Target: a minimum direct gap of 1.185 eV, within 0.060 eV, among 8 crystals of space group P6_3mc that contain sulfur. Each candidate is calculated in turn with PBE in Quantum ESPRESSO.

Known in advance for all candidates is the mean atomic mass, given in the following table.

```
candidate	mean atomic mass (u)
Zn2HgS3	71.3
MgS	28.2
ZnHgS2	82.5
ZnS	48.7
CdZnS2	60.5
Mg2HgS3	57.6
MgCd2S3	57.6
Zn3Se2S	64.4
```

Among crystals of space group P6_3mc that contain sulfur, a higher mean atomic mass has mostly gone with a smaller minimum direct gap in earlier results. The choice is guided by this.

MgS is calculated first. Its minimum direct gap comes out as 3.374 eV. Since the last value exceeds the target, a candidate with a higher mean atomic mass is chosen. ZnHgS2 (82.5 u) gives 0.351 eV. Linear estimate: a mean atomic mass of about 67.5 u. Nearest remaining candidate: Zn3Se2S, at 64.4 u. Result: 1.306 eV. A straight line through the last two points meets the target at a mean atomic mass of about 66.7 u. Zn2HgS3 is taken as nearest, at 71.3 u, and gives 0.610 eV. The search ends without a match. From the results so far and the rule of the search, the wanted crystal should have a mean atomic mass between 64.4 u and 71.3 u, but none of the untried candidates falls in that range. The closest result was that of Zn3Se2S, at 1.306 eV.